Calculations with PBE in Quantum ESPRESSO 7.5 are used to locate the thickness of a film with (100) faces at which the electron affinity of WO3 (P4/ncc) equals 7.502 eV to within 0.090 eV. Runs are available only at 5.3, 8, 10.7 and 13.4 Å.

At 8 Å, the starting point, the result is 6.696 eV. Since the result lies below the target and the direction of change is not yet known, a second run follows at 10.7 Å: 7.170 eV. The step helped but did not suffice. At 13.4 Å, further along, the result is 7.554 eV. This meets the target of 7.502 eV within the allowed deviation. No further runs are needed.